**Setting the density of Si5Sn2Pb (Cmm2) by adjustment of biaxial strain in the (001) plane**

This memo describes a search for the biaxial strain in the (001) plane at which Si5Sn2Pb (Cmm2) has a density of 4.862 g/cm³, with a tolerance of 0.010 g/cm³. The calculations use r2SCAN in VASP 6.6.1. Only the following settings can be evaluated: -2, -1, 0, +1 and +2 %.

The first run, at 0 %, gives 4.748 g/cm³.

With the result too low, the next setting is chosen on the side indicated by physics: stretching a crystal usually lowers its density. The run at -2 % returns 4.864 g/cm³.

This satisfies the tolerance, and the search is concluded.